The aim is to find, among 13 crystals of space group R3m that contain tin, one whose density comes to 5.378 g/cm³, within 0.050 g/cm³. I ran GFN1-xTB in tblite 0.8.0 for one candidate at a time.

For all candidates the mean atomic mass was known beforehand, as listed here.

```
candidate   mean atomic mass (u)
Ge5Sn4C                     85.0
Si5Ge2Sn3                   64.2
Si5Sn2                      54.0
Si3Ge4Sn2C                  62.4
Ge3Sn                       84.1
Ge5Sn3                      89.9
Si3Ge2SnC2                  46.5
Si3Ge3Sn4                   77.7
Si4SnC5                     29.1
Si2Sn3                      82.5
Si4Ge4SnC                   53.4
Si4Ge7Sn3                   69.8
TaSi8SnC10                  32.2
```

For crystals of space group R3m that contain tin, the earlier data suggest a pattern: the mean atomic mass and the density mostly rise together. So when I needed a higher density, I looked at candidates with a higher mean atomic mass.

The first candidate was Si5Sn2. Its density came out as 3.671 g/cm³. Since the result was too low, the next candidate needed a higher mean atomic mass. I chose Ge5Sn3, with 89.9 u, and got 5.406 g/cm³. Since this result is within the tolerance, I stopped here. This is the crystal the search was for.